# Selection of a crystal by ionisation energy from films with (11-20) faces

Among 12 films with (11-20) faces, one with an ionisation energy of 4.9 eV, within 0.1 eV, was sought. Candidates were calculated one after another with PBEsol in GPAW. The calculations used structures relaxed beforehand with LDA.

For reference, the candidates' band gaps from earlier calculations were as follows.

| candidate | crystal structure | film | band gap (eV) |
|---|---|---|---|
| GaInSbAs(11-20) | P3m1 | 8.5 Å | 1.0 |
| Cd2TeSe(11-20) | P3m1 | 11.0 Å | 1.3 |
| CsICl2(11-20) | R-3m | 12.0 Å | 2.1 |
| Al2AsP(11-20) | P3m1 | 7.8 Å | 1.7 |
| GaInN2(11-20) | P3m1 | 10.0 Å | 0.8 |
| Na2YScF8(11-20) | – | 8 Å, Sc at the surface | 6.5 |
| Na2YSbF8(11-20) | – | 8 Å, Sb at the surface | 4.7 |
| GaInAsN(11-20) | R3m | 7.1 Å | 0.2 |
| Ga2SbP(11-20) | R3m | 4.0 Å | 1.6 |
| BiSb(11-20) | R3m | 6.6 Å | 0.2 |
| CdPbTeSe(11-20) | R3m | 6.4 Å | 1.6 |
| Ga2AsP(11-20) | R3m | 7.8 Å | 1.0 |

Among films with (11-20) faces, a larger band gap had mostly gone with a higher ionisation energy in earlier results. The search used this as a guide, within films with (11-20) faces only.

1. Candidate 1, BiSb(11-20), gave an ionisation energy of 4.4 eV.
2. Below target, so the search moved to a larger band gap: GaInSbAs(11-20) (1.0 eV) gave 4.9 eV.

This was the crystal sought, and the search for 4.9 eV ended after two runs.